# Tuning the density of HfSiC2 (R3m) by biaxial strain in the (0001) plane

The aim was to find the biaxial strain in the (0001) plane at which the density of HfSiC2 (R3m) reached 7.435 g/cm³, within 0.008 g/cm³. This was done with PBEsol calculations in ABINIT 10.8.3. Runs were possible at -0.5, 0, +0.5 and +1 % and at no intermediate or further settings.

A first run was made at 0 % and gave 7.380 g/cm³.

At this stage the result was too low. It is known that stretching a crystal usually lowers its density, so the search moved to -0.5 %. There the value was 7.434 g/cm³.

The search was therefore finished, having reached 7.435 g/cm³ within the tolerance.